The question now is at which strain along [100] under uniaxial stress the volume per atom of ScGa2InN4 (Pm) reaches 13.53 Å³, to within 0.02 Å³. I answer it with MACE-MPA-0 calculations in MACE. Runs are possible at 0, +1.5, +3 and +4.5 %, and at no other settings.

To start, I take 0 % and get 13.41 Å³. Since the value is too low and stretching a crystal usually gives it more volume, I shift to +1.5 %. The result there is 13.52 Å³. This is close enough to the target of 13.53 Å³, and the search ends after two runs.